There are 11 crystals of space group I-42m to choose from, and the aim is a mean nearest-neighbour distance of 2.141 Å, within 0.020 Å. Each candidate's mean nearest-neighbour distance is computed separately at the PET-OMAD-S level in UPET 0.3.1.

The candidates, together with their mean atomic mass, already known, are set out below.

```
candidate   mean atomic mass (u)
TiZnCu2S4                  46.07
Ga4Bi2SbP                 106.20
AlAgHg2Se4                106.49
Al4SbAs3                   56.81
Cu2HgPbTe4                130.66
AlIn3Se4                   85.92
Mg2AlAuTe4                 97.87
GaAl3N4                    25.84
Ga4SbAs2P                  72.68
AlIn3As4                   83.89
MgZn2CdS4                  49.46
```

The choice is guided by earlier results for crystals of space group I-42m, in which the mean nearest-neighbour distance is mostly larger where the mean atomic mass is higher. We begin with AlIn3Se4, which gives 2.657 Å. As the result exceeds the target, the next candidate should have a lower mean atomic mass. GaAl3N4, with 25.84 u, yields 1.901 Å. On a linear estimate from the last two results, the target corresponds to a mean atomic mass of roughly 44.91 u. The closest remaining candidate is TiZnCu2S4, at 46.07 u, which yields 2.274 Å. Taken together, the results so far and the rule that guided the search require the sought crystal to have a mean atomic mass between 25.84 u and 46.07 u, yet none of the candidates still untried falls within that interval. The closest result, 2.274 Å, was that of TiZnCu2S4.